For CaAu2SiS4 (I222), the share of Au replaced by Ag is sought at which a lattice parameter c of 8.102 Å is obtained, with a tolerance of 0.080 Å. All runs were carried out with PBEsol in VASP. The set of settings for which runs are possible is limited to 0, 25, 50, 75 and 100 %.

At 0 %, a value of 8.408 Å is obtained. A value that was too high was obtained at the extreme setting used first, so that only one side of the range was left to be searched. The calculation with 50 % gave 7.552 Å.

The straight line through the two latest values crosses the target at roughly 18 %. Accordingly, 25 % is chosen as the nearest available setting, and 8.111 Å is obtained. The target value, 8.102 Å, is thus reached within the tolerance, and the search was stopped.